The aim is to find the thickness of a film with (110) faces at which the ionisation energy of BN (zinc blende) equals 6.54 eV, within a tolerance of 0.01 eV. The calculations use PBE in GPAW 26.7.0. The set of settings at which calculations were possible is limited to 5.1, 6.4, 7.7 and 9 Å.

The first calculation, at 9 Å, gives 6.66 eV. A value that is too high at an extreme setting leaves only one direction open. Accordingly, 6.4 Å was examined next, and it gave 6.54 eV. Since this agrees with the target of 6.54 eV to within the tolerance, the search concludes after two runs.